### Finding the strain along the line at right angles to a shortest lattice vector under uniaxial stress that gives GeSnBi4Te8 (single layer) a desired effective hole mass

To find out which strain along the line at right angles to a shortest lattice vector under uniaxial stress gives GeSnBi4Te8 (single layer) an effective hole mass of 0.365 mₑ, within 0.020 mₑ, we carry out a series of PBE calculations in GPAW. Calculations are available only at the following settings: 0, +0.75, +1.5 and +3 %.

The first run, at 0 %, gives 0.657 mₑ. Starting at the limit of the range, the first run gave too high a value. The remaining settings all lie on one side of it. Of these, +1.5 % comes next. Its run gives 0.654 mₑ. Continuing in the same direction to +3 % gives 0.355 mₑ, as the previous step had not gone far enough. This is within the tolerance, so the search ends here after three runs. An interpolation between the runs places the exact value of 0.365 mₑ at roughly +2.950 %.

To summarise the procedure, the runs are set out below in the order in which they were carried out.

```
strain (%),hole mass (mₑ)
0,0.657
1.5,0.654
3,0.355
```